### Picking out one of the crystals that contain oxygen by its bulk modulus

Let's find which of 11 crystals that contain oxygen reaches a bulk modulus of 117.86 GPa, within 4.00 GPa. The bulk modulus of each candidate comes from PBEsol in the unnamed code, one at a time. The table below lists the formation energy for every candidate, taken from earlier calculations.

| candidate | structure | formation energy (eV/atom) |
|---|---|---|
| SrCaAu4O8 | I-4 | -1.169 |
| Ca3HgO4 | P4/mmm | -2.361 |
| Sr2HfTaO6 | P4/mmm | -3.150 |
| CaRu2O6 | P-31m | -1.501 |
| In2O3 | P-3m1 | -1.493 |
| GdGa3O6 | C2/m | -2.255 |
| TiGe3N4O2 | P1 | -0.907 |
| CdCu2SiSeO3 | Cm | -1.090 |
| Zn2AlAgS3O | Cm | -0.965 |
| Lu3GaO6 | R-3 | -3.185 |
| GeO2 | P4_12_12 | -1.653 |

For crystals that contain oxygen, the formation energy and the bulk modulus have mostly moved in opposite directions in earlier results: a higher formation energy, a lower bulk modulus. That tells us where to look next. The first candidate is CaRu2O6, which gives 103.85 GPa. We're under the target, so the next candidate should have a lower formation energy. GeO2 has -1.653 eV/atom, and it comes out at 18.26 GPa. Against what the rule of thumb suggests, GeO2 takes us further from the target, which shows the formation energy isn't the whole story. We're under the target, so the next candidate should have a lower formation energy. Sr2HfTaO6 has -3.150 eV/atom, and it comes out at 183.70 GPa. Using a straight line through the two latest results, we'd want a formation energy of about -2.554 eV/atom. Among those left, Ca3HgO4 is nearest at -2.361 eV/atom, and its result is 118.30 GPa. That meets the target of 117.86 GPa within the tolerance, so this crystal is the answer. The search took four runs.